Find the biaxial strain in the (001) plane at which Mg4CuO5 (I4/mmm) has an in-plane stress of 4.8 GPa, within 0.5 GPa. The runs use PET-OMat-S in UPET 0.3.1. The search is restricted to -2, -1, +1 and +2 %, since no other settings can be run.

At -1 %, the first run gives -2.6 GPa. With the value too low and given that more stretching needs more tensile stress, the search moves to +1 %. Result: 2.4 GPa. Drawing a straight line through the last two points puts the target near +2.0 %. We run the nearest setting, +2 %, and get 4.6 GPa. The result meets the target 4.8 GPa within the tolerance, so no further run is needed.